Finding a wanted maximum atomic spin moment among films that contain iron

Find one of 17 films that contain iron whose maximum atomic spin moment is 2.814 μB, within 0.050 μB. You compute the candidates one after another using PBE in VASP. We start from known values. The next table gives the density of states near the Fermi level of each candidate from earlier work.

```
candidate        crystal structure                     film  DOS within 0.2 eV of the Fermi level (states/eV per atom)
Fe3Ge(111)              Cu3Au type                   10.5 Å                                                       0.62
Fe3C(100)                     Pnma                    5.0 Å                                                       0.86
FeNiPt2(110)                P4/mmm                    5.8 Å                                                       1.38
FeMo2(001)                       –  13 Å, Mo at the surface                                                       0.91
FeCoPd(100)                   I4mm                    4.2 Å                                                       0.95
FeSb2(001)                    Pnnm                    5.0 Å                                                       0.75
Mn2Fe5Ni7(001)                   –   9 Å, Mn at the surface                                                       1.03
Al2Fe3Ru3(110)                   –   8 Å, Ru at the surface                                                       1.05
MnFe2Co2(001)                 C2/m                    4.5 Å                                                       1.15
Fe3CoB2(110)                  Fmm2                    5.4 Å                                                       0.80
FeNi(100)                     C2/m                   16.5 Å                                                       0.99
FeCo2Pt3(010)                 C2/m                    3.8 Å                                                       1.17
NaLiFe2As2(100)                  –   8 Å, Na at the surface                                                       0.53
FeTe(10-10)              NiAs type                    3.6 Å                                                       0.98
TiFeS2(10-10)                P-3m1                    8.7 Å                                                       0.83
Fe3Co2(0001)                  R-3m                   12.3 Å                                                       0.81
Fe3Co2Pd(100)                 Cmmm                    4.0 Å                                                       0.93
```

The choice follows a trend from earlier results for films that contain iron. Where the density of states near the Fermi level is higher, the maximum atomic spin moment is mostly larger as well. You start with Fe3Ge(111), which gives 2.331 μB. Since the value falls short of the target, TiFeS2(10-10) comes next, with a higher density of states near the Fermi level of 0.83 states/eV per atom. It gives 2.591 μB. The result lies below the target. You move to a higher density of states near the Fermi level and pick FeMo2(001) (0.91 states/eV per atom), which yields 2.230 μB. With FeMo2(001), the value moves the wrong way. The density of states near the Fermi level does not tell the whole story, so you keep searching. To raise the value, you take FeCo2Pt3(010), with a higher density of states near the Fermi level (1.17 states/eV per atom), and obtain 3.147 μB. A straight line through the two latest results reaches the target at a density of states near the Fermi level of about 1.08 states/eV per atom. The best match left is Al2Fe3Ru3(110) (1.05 states/eV per atom), and it yields 2.336 μB. From a linear estimate, the target sits at a density of states near the Fermi level of about 1.12 states/eV per atom. MnFe2Co2(001), with 1.15 states/eV per atom, is the nearest candidate left and gives 2.772 μB. The value is close enough to 2.814 μB, so this crystal is the answer.